Here we search among 15 crystals of space group Imm2 that contain antimony for one with a mean nearest-neighbour distance of 2.7668 Å, within 0.0200 Å. Each candidate is calculated in turn with PET-OMAD-S in UPET.

The table below lists the known mean atomic mass of each candidate.

\begin{tabular}{lr}
\hline
candidate & mean atomic mass (u) \\
\hline
GaIn2Sb3 & 110.8 \\
Al2Ga3SbAs4 & 68.5 \\
InSbTe2Se & 114.2 \\
AlGaBSb3 & 78.8 \\
NbSbAs2I2 & 103.1 \\
SbAsTe2Se & 106.2 \\
Al3Ga2Sb4As & 78.2 \\
AlGa4Sb5 & 91.5 \\
BiSbTe2Se & 133.0 \\
Al2Ga3Sb4P & 78.1 \\
Al3SbAs2 & 58.8 \\
Al3SbAsP & 51.4 \\
TaNbSb2 & 129.3 \\
GaIn4Sb5 & 113.8 \\
AlB4Sb2As3 & 53.9 \\
\hline
\end{tabular}

Earlier results for crystals of space group Imm2 that contain antimony show that those with a higher mean atomic mass mostly have a larger mean nearest-neighbour distance, and we use this to guide the choice.

1. Our first choice is BiSbTe2Se. Its mean nearest-neighbour distance is 3.0083 Å.
2. That is too high, so next comes a crystal with a lower mean atomic mass: NbSbAs2I2, whose mean atomic mass is 103.1 u. It gives 2.6925 Å.
3. Going by a linear estimate through the last two results, the target lies at a mean atomic mass near 110.1 u. Among the remaining crystals, GaIn2Sb3 is closest with 110.8 u, and it gives 2.7081 Å.
4. Too low, so we move to a higher mean atomic mass and try InSbTe2Se (114.2 u). Its result is 2.9632 Å.
5. The result is above the target, so we pick a crystal with a lower mean atomic mass. GaIn4Sb5, at 113.8 u, gives 2.7524 Å.

So this is the crystal in question, and no further candidates need to be checked.